Tuning the density of ScAlN2 (R3m) by biaxial strain in the (10-10) plane

The aim was to find the biaxial strain in the (10-10) plane at which the density of ScAlN2 (R3m) reached 3.310 g/cm³, within 0.004 g/cm³. This was done with PBEsol calculations in Quantum ESPRESSO. The calculations were restricted to the settings -0.75, 0, +0.75 and +1.5 %, and no other values were accessible.

The first run, at 0 %, gave 3.366 g/cm³. At this stage the result was too high. It is known that stretching a crystal usually lowers its density, so the search moved to +1.5 %. There the value was 3.309 g/cm³.

The result lay within the tolerance of the target, so the search for 3.310 g/cm³ was complete after two runs. An interpolation between the runs placed exactly 3.310 g/cm³ at about +1.474 %.